To find a density of 8.365 g/cm³ within 0.300 g/cm³ among 13 crystals of space group C2/m, candidates are calculated one at a time with SevenNet-0 in SevenNet. For all candidates, the mean atomic mass is known beforehand and listed below.

| candidate | mean atomic mass (u) |
|---|---|
| Mg5Sn2O7 | 33.64 |
| NbVSi4 | 42.70 |
| Li5ReO6 | 26.41 |
| MnFe2CoNi8 | 57.93 |
| Hf3GeO8 | 61.34 |
| YSc2AlInN5 | 39.07 |
| Y4NbBi2SbS14 | 65.32 |
| W2Si3Ge | 87.43 |
| YSc2N3 | 36.81 |
| Ba2SiN2Cl2 | 57.38 |
| NiCu2Pt | 95.22 |
| TiO2 | 26.62 |
| Mg3Zn2O5 | 28.37 |

For crystals of space group C2/m, earlier results indicate that the density is mostly higher where the mean atomic mass is higher. This guides the choice.

W2Si3Ge comes first and gives 10.264 g/cm³.

Since the result is too high, we turn to a lower mean atomic mass and take Hf3GeO8 (61.34 u). It gives 8.506 g/cm³.

The search therefore ends here, with this crystal as the one sought.